For HfTaSi (Fmmm), the share of Ta replaced by Nb is sought at which the lattice parameter a comes to 5.1634 Å, within 0.0008 Å. Each run is a calculation with PBE in VASP 6.6.1. The set of settings at which calculations were possible is limited to 0, 8.33, 12.5 and 25 %.

A first run is made at 12.5 %, giving 5.1616 Å. As the value is too low and the direction of change is not yet known, a further calculation is performed at 0 %. It gives 5.1546 Å.

The last step moved the value away from the target, so the next calculation is made on the other side, at 25 %. It gives 5.1654 Å. Between the adjacent settings 12.5 % and 25 % the result passes the target of 5.1634 Å, but neither lies within the tolerance. The nearest result is that of 12.5 %, namely 5.1616 Å. By linear interpolation, the target would be reached at about 18.4 %.

The complete sequence of runs is given in the table that follows, beginning with the earliest.

```
share replaced (%)   a (Å)
12.5                5.1616
0                   5.1546
25                  5.1654
```